I wanted to find which of 15 crystals that contain magnesium has a maximum zone-centre phonon frequency without LO shift of 424.0 cm⁻¹, within 10.0 cm⁻¹, calculating the maximum zone-centre phonon frequency without LO shift for one candidate at a time with PBEsol in the unnamed plane-wave code. For each candidate, the bulk modulus from earlier calculations is as follows.

```
candidate	structure	bulk modulus (GPa)
MgZr2IN3	P4/mmm	112.8
MgSiAs2	I-42d	62.2
Ca3MgO4	P4/mmm	120.0
Mg3Te2Se	I-4m2	39.5
Mg2Zn2CdSe5	I-4m2	54.6
Mg2Cd3Te3Se2	Cm	42.5
Mg2ZnCd2Te5	R3m	40.2
LiMg2InS4	I-42m	47.4
MgPt2W	P4/mmm	194.9
MgZn2O3	P3m1	135.4
CaMg2ZnCd2O6	Cm	107.7
Mg2Ge	antifluorite	52.5
Mg2Zn2CdTe5	Imm2	42.1
Mg2AlAgS4	I-42m	64.6
Mg2TaPt3	P4/mmm	162.5
```

Among crystals that contain magnesium, earlier results indicate that a higher bulk modulus usually comes with a higher maximum zone-centre phonon frequency without LO shift. This tells me which candidate to try. My first calculation was for LiMg2InS4. It gave 369.4 cm⁻¹. Since the value falls short of the target, I took Mg2AlAgS4, whose bulk modulus is higher at 64.6 GPa. The result was 429.5 cm⁻¹. With this result inside the tolerance, I have found the crystal, after two runs.